Which pressure gives SnPb2Se3 (P-3m1) a change in volume per atom of -6.638 %? We accept results within 0.300 %. The calculations use MACE with MACE-MPA-0. The available settings are 1, 2, 3 and 4 GPa. Runs at any other setting are not possible.

The first setting is 2 GPa. It gives -3.998 %.
The result is too high, and one run cannot tell us which way to move. At 1 GPa we get -2.121 %.
By a straight line through the last two runs, the target lies near 3.4 GPa. The nearest setting is 3 GPa. It yields -5.669 %.
The linear estimate from the last two runs is about 3.5 GPa. The closest setting we can use is 4 GPa. There the result is -7.182 %.
We end with the pair 3 GPa and 4 GPa. They are neighbours, and their results lie on either side of -6.638 %. Neither is within the tolerance. The closer one is 4 GPa, at -7.182 %. Along a straight line between the two results, the target would be reached at about 3.6 GPa.